Tuning the density of PbClF (P4/nmm) by pressure

The question is at which pressure the density of PbClF (P4/nmm) equals 7.7 g/cm³, to within 0.1 g/cm³. It is answered by PET-OMAD-S calculations carried out in UPET. Runs are available only at the following settings: 0, 2, 4 and 6 GPa.

The initial calculation at 0 GPa yields 7.3 g/cm³. Because pressure raises the density, and the value obtained so far is too low, the search moves to 2 GPa. This run gives 7.5 g/cm³.

A straight line through the two most recent results crosses the target at approximately 4.0 GPa. Calculated at 4 GPa: 7.8 g/cm³. This is within the tolerance, and the search ends.